Matching a set maximum zone-centre phonon frequency without LO shift within crystals that contain silver

Target: a maximum zone-centre phonon frequency without LO shift of 155.15 cm⁻¹, give or take 4.00 cm⁻¹. Candidates: 8 crystals that contain silver. Method: MACE-MPA-0 in MACE 0.3.16, one crystal per run. From earlier calculations, the mean nearest-neighbour distance of each candidate is already known:

| candidate | mean nearest-neighbour distance (Å) |
|---|---|
| Cs2GaAgCl6 (P-3m1) | 2.70 |
| AgPd2Sn (F-43m) | 2.83 |
| Al4Ag3 (R3m) | 2.78 |
| Ag4Sn (Ccce) | 2.83 |
| Cu2Ag2BrCl3 (Pmm2) | 2.60 |
| NdAgO2 (I4_1/amd) | 2.41 |
| TiAgRhRu (F-43m) | 2.71 |
| InCuAgAu (F-43m) | 2.83 |

For crystals that contain silver, earlier results point one way: a larger mean nearest-neighbour distance mostly comes with a lower maximum zone-centre phonon frequency without LO shift. The choice of candidate follows this.

The first crystal calculated is Cs2GaAgCl6. Result: 262.89 cm⁻¹. Too high, so we go to a larger mean nearest-neighbour distance: AgPd2Sn (2.83 Å), which gives 154.24 cm⁻¹. This is the crystal that was sought, with a value matching 155.15 cm⁻¹.